The pressure at which the lattice parameter c of HfW2CN2 (P3m1) comes to 7.813 Å, within 0.004 Å, is sought. Calculations were performed with PET-OMat-S in UPET. No settings other than 0, 3, 6, 9 and 12 GPa were considered in the calculations.

At 0 GPa, the first run yields 7.894 Å. The next run used 6 GPa, which gave 7.850 Å. This setting was chosen on the side indicated by physics, since pressure usually shortens the lattice parameters and the preceding value was too high. By a linear estimate from the last two runs, the target lies at about 11.0 GPa. The run is made at the nearest available setting, 12 GPa, and gives 7.814 Å. The search ends at 12 GPa, where 7.814 Å meets the target. Three runs were needed.